The goal is a minimum optical phonon frequency of 68.4 cm⁻¹ for NaCuS (P4/nmm), give or take 1.0 cm⁻¹. The question is what biaxial strain in the (001) plane gets there. We use LDA calculations in VASP 6.6.1 to find out. Runs were possible at a fixed set of settings only. These were 0, +1, +2 and +3 %.

A first calculation at 0 % gives 91.1 cm⁻¹. With +1 %, the value is 81.2 cm⁻¹. This setting comes next because the first run, at one end of the range, gave a value that was too high. Only one side was left to try. A straight line through the last two runs hits the target at about +2.3 %. The nearest available setting is +2 %. It gives 74.0 cm⁻¹. A linear estimate puts the target at roughly +2.8 %. We try +3 %, the nearest setting, and get 68.4 cm⁻¹. That meets the target of 68.4 cm⁻¹, so the search is over.